At which biaxial strain in the (0001) plane does the static permittivity of SrSb2O6 (P-31m) reach 9.4, within 0.1? We answer this with PBE calculations in VASP. You can only run the calculation at the following settings: -1.5, 0, +1.5 and +3 %.

The first run, at +1.5 %, gives 9.8.

We are above the target. To find out which direction helps, we run at −1.5 % as well, which gives 9.2.

A straight line through the last two runs reaches the target at about −0.5 %. The nearest available setting is 0 %, which gives 9.5.

That is close enough to the target of 9.4, and we stop after three runs.